Out of 11 crystals of four elements, which has a band gap of 2.56 eV, within 0.10 eV? I computed candidates one after another with TPSSh in VASP. Geometries come from an earlier relaxation with r2SCAN.

For all candidates the mean atomic mass is known already:

| candidate | structure | mean atomic mass (u) |
|---|---|---|
| LuScB2O6 | R-3 | 34 |
| CuCSN | P6_3mc | 30 |
| MgHgPb2As4 | I-4 | 117 |
| AlGa2As2P | P3m1 | 58 |
| Ca2AlAgS4 | I-42m | 43 |
| GaIn2Cu3O6 | C2/m | 49 |
| CuSeCN | P6_3mc | 42 |
| Ga2CdSiAs4 | I-42m | 72 |
| CuCNO | P6_3mc | 26 |
| Ga2CdPbAs4 | I-42m | 95 |
| AlGa2Sb2P | P3m1 | 73 |

Going by past results for crystals of four elements, those with a higher mean atomic mass mostly show a smaller band gap, and the candidate is chosen accordingly.

I started with Ga2CdSiAs4. Its band gap comes out as 1.05 eV.

Fell short. Next, GaIn2Cu3O6, whose mean atomic mass is lower at 49 u, gives 1.31 eV.

As the value fell short of the target, CuCNO, whose mean atomic mass is lower at 26 u, was calculated next and gave 2.52 eV.

This crystal fits, so the search stops.